### The Young's modulus of crystals of two elements and a search for a chosen value

Here we search 17 crystals of two elements for one whose Young's modulus comes to 54.8 GPa within 9.0 GPa. Calculations with revTPSS in VASP are run for one candidate at a time.

For each candidate, the volume per atom is known from previous calculations. These values are collected here.

| candidate | structure | volume per atom (Å³) |
|---|---|---|
| ScSb | rock salt | 24.90 |
| GaNi | CsCl type | 11.76 |
| ScN | rock salt | 11.50 |
| PbTe | rock salt | 34.16 |
| Si3Sn | P-4m2 | 23.42 |
| GeSn | zinc blende | 28.92 |
| RbF | rock salt | 23.03 |
| InAs | zinc blende | 28.65 |
| Ge3As4 | P-43m | 23.18 |
| InN | rock salt | 12.79 |
| NbMo | CsCl type | 16.47 |
| PbSe | rock salt | 28.98 |
| Sn3As4 | P-43m | 27.52 |
| ScBi | rock salt | 26.64 |
| YAs | rock salt | 24.34 |
| CuI | zinc blende | 26.90 |
| AlNi | CsCl type | 11.70 |

For crystals of two elements, earlier results show that the volume per atom and the Young's modulus mostly move in opposite directions, so that a larger volume per atom goes with a lower Young's modulus. We used this trend to pick the next candidate.

First we calculate Ge3As4, which gives 75.8 GPa. This is too high, so we next take a crystal with a larger volume per atom: ScSb, whose volume per atom is 24.90 Å³. It gives 97.5 GPa. The result for ScSb does not fit the rule of thumb, since it lies further from the target than before. More than the volume per atom must play a part, so we keep searching. Since we are above the target, we look for a larger volume per atom. For Sn3As4 it is 27.52 Å³, and the result is 57.4 GPa. This crystal fulfils the target of 54.8 GPa. It is the one we were looking for, found after three runs.